This search covers 15 crystals of space group R3m, and the aim is an elastic constant C11 of 92.54 GPa within 8.00 GPa. Candidates are calculated one by one with PET-MAD-S 1.6+D3(BJ) in UPET 0.3.1. For each candidate, the mean nearest-neighbour distance is already known from earlier calculations:

| candidate | mean nearest-neighbour distance (Å) |
|---|---|
| AlIn4Sb2P3 | 2.539 |
| Mg2Zn3SeS4 | 2.364 |
| Mo2TeSe2S | 2.524 |
| BiSbSe3 | 2.852 |
| Cd7Se3S4 | 2.561 |
| Al3Ga4As7 | 2.443 |
| ZnGeN2 | 1.864 |
| SnPbAsP | 2.586 |
| Cd3Hg2Se2S3 | 2.561 |
| AlBiTeSe2 | 2.761 |
| In8As5P3 | 2.583 |
| ZrSiC2 | 1.967 |
| Al2PN | 2.016 |
| BiSb3Te5Se | 3.001 |
| AgBiPCl | 2.729 |

Earlier results for crystals of space group R3m show that those with a larger mean nearest-neighbour distance mostly have a lower elastic constant C11, and this guides the choice.

For Cd7Se3S4, the first candidate, the elastic constant C11 comes out as 79.17 GPa. With the result too low, Mo2TeSe2S is chosen for its smaller mean nearest-neighbour distance of 2.524 Å. It yields 159.38 GPa. Since the result is above the target, the next candidate has a larger mean nearest-neighbour distance. The choice is AlIn4Sb2P3 (2.539 Å), which gives 96.82 GPa. With this result, the crystal sought has been found.